### Screening formation energies of crystals of space group P2_1/c

This entry looks for a formation energy of -1.6809 eV/atom, to within 0.1000 eV/atom, among 9 crystals of space group P2_1/c, calculating one candidate at a time with vdW-DF-cx in SIESTA. Mean nearest-neighbour distances for each candidate, from earlier calculations:

\begin{tabular}{lr}
\hline
candidate & mean nearest-neighbour distance (Å) \\
\hline
CoAgAs4 & 2.3880 \\
TiO2 & 1.9218 \\
ZrGeO4 & 1.9231 \\
CoAgSb4 & 2.5566 \\
CoAgBi4 & 2.6331 \\
Li2ZnO2 & 1.9265 \\
CoAgP4 & 2.2550 \\
SrVAs2 & 2.5516 \\
GeSnO4 & 1.9435 \\
\hline
\end{tabular}

For crystals of space group P2_1/c, past results show a larger mean nearest-neighbour distance usually together with a higher formation energy. Candidates are picked accordingly.

1. Starting with SrVAs2, the result is -0.6125 eV/atom.
2. Above target, so the next pick is CoAgP4, whose mean nearest-neighbour distance, 2.2550 Å, is smaller. Result: -0.1438 eV/atom.
3. Moving on, since the result for CoAgP4 went away from the target and does not fit the tendency. The mean nearest-neighbour distance does not settle everything. With the value too high, TiO2 comes next for its smaller mean nearest-neighbour distance of 1.9218 Å, and it gives -3.3240 eV/atom.
4. Too low. Next is GeSnO4, which has a larger mean nearest-neighbour distance (1.9435 Å), giving -1.6907 eV/atom.

That matches the target within tolerance, and the search ends with this crystal.